Calculations with PET-OMat-S in UPET are used to determine the biaxial strain in the (0001) plane at which the mean nearest-neighbour distance of Si3Ge6SnPb2 (P31m) equals 2.5272 Å, within 0.0010 Å. The settings at which a calculation may be performed are restricted to -2.4, -1.6, -0.8 and 0 %.

The search is begun at 0 %, where 2.5514 Å is found. It is known that stretching a crystal usually moves its atoms apart. With the current value too high, the setting is therefore moved to −0.8 %, and 2.5440 Å is obtained. From a linear estimate based on the last two results, the target should be reached near −2.62 %. The run is therefore made at −2.4 %, the closest setting available, and 2.5265 Å is obtained. The target of 2.5272 Å is thus met at −2.4 %, where 2.5265 Å is obtained. In all, three runs were needed.